## Locating a desired density among crystals that contain tellurium

Here the aim was a density of 7.725 g/cm³, within 0.200 g/cm³, among 10 crystals that contain tellurium. Each candidate was calculated in turn at the PET-OMAD-S level in UPET. The table below lists the known mean atomic mass of each candidate.

\begin{tabular}{lrr}
\hline
candidate & structure & mean atomic mass (u) \\
\hline
Mg2TeS & P3m1 & 52.1 \\
Pb4TeSeS2 & Cmmm & 137.4 \\
Mg5TeSeS3 & Cm & 42.4 \\
HgTe & NiAs type & 164.1 \\
GePbBi2Te5 & P1 & 148.4 \\
Cd5Te3Se2 & I-4m2 & 110.3 \\
Pb2TeS & Pm & 143.5 \\
Zn5Te2Se3 & R3m & 81.9 \\
Hg4Te3Se & P-4m2 & 158.0 \\
SnTe & P6\_3/mmc & 123.2 \\
\hline
\end{tabular}

For crystals that contain tellurium, earlier results indicate that the density is mostly higher where the mean atomic mass is higher. This served as a guide in the search. With Cd5Te3Se2 as the first candidate, the density is 5.775 g/cm³. With the value below the target, we turned to GePbBi2Te5, whose mean atomic mass is higher at 148.4 u, giving 7.484 g/cm³. Following the linear estimate of about 153.8 u for the mean atomic mass, the next candidate was Hg4Te3Se (158.0 u), which yields 7.917 g/cm³. This value for Hg4Te3Se, 7.917 g/cm³, meets the target, completing the search.